ZrTi2N3 (C2/m): setting the strain normal to the plane by biaxial strain in the (010) plane

Calculations in the chgnet package with CHGNet 0.3.0 are used here. They should find the biaxial strain in the (010) plane at which ZrTi2N3 (C2/m) reaches a strain normal to the plane of 2.934 %, within 0.300 %. Each run must use one of the listed settings. These are -2.4, -1.2, +1.2 and +2.4 %.

We start at −1.2 %. The result is 1.494 %.

Our value is too low. Because a crystal that is stretched in a plane usually gets thinner across it, the search moves toward −2.4 %. That run gives 3.008 %.

Close enough. The target of 2.934 % is reached, and the search ends after two runs.

Interpolating between the runs, the value would be exactly 2.934 % near −2.34 %.